For Ni2B (I4/mcm) we seek the share of Ni replaced by Fe that brings its net spin moment per atom to 0.6 μB, allowing a tolerance of 0.1 μB. The calculations are run with PBE in VASP. The settings at which a run can be made are 37.5, 62.5, 87.5 and 100 %, and none besides.

A first calculation at 62.5 % yields 0.9 μB. We are above the target, but with only one point we cannot say which way to move. A run at 100 % gives 1.2 μB.

Drawing a straight line through the two most recent results, we expect the target near 25 %. We therefore run at 37.5 %, the closest setting to hand, and obtain 0.6 μB. That result is close enough to the target of 0.6 μB, and the search ends after three runs.